Selecting from crystals that contain silicon by minimum direct gap

To find a minimum direct gap of 1.484 eV within 0.200 eV among 8 crystals that contain silicon, candidates are calculated one at a time with GLLB-SC in GPAW. Before the calculations, each structure was relaxed with PBE.

Each candidate's mean atomic mass, already known, is listed in the table.

```
candidate  structure  mean atomic mass (u)
HfSi2O6         C222                 36.74
Si3SnO8           P3                 27.58
Si3Ge             Pm                 39.22
SiGe5          I-4m2                 65.21
Ti3Si3N8         P-6                 24.28
Si2SnO6           C2                 30.10
Mg4SiGe         R-3m                 32.99
Zn2SiO4        I-42d                 31.83
```

Previous results for crystals that contain silicon link a higher mean atomic mass mostly to a smaller minimum direct gap, and the choice is based on this. The search begins with SiGe5, with a minimum direct gap of 0.376 eV. A lower mean atomic mass should raise the result, so Si3Ge (39.22 u) is calculated next, giving 1.048 eV. Being too low, the result calls for a lower mean atomic mass. HfSi2O6, with 36.74 u, gives 9.316 eV. The search stopped without a match. A mean atomic mass between 36.74 u and 39.22 u would be expected from the results and the guiding rule, but no candidate left to try falls in that range. The value closest to it was 1.048 eV, obtained for Si3Ge.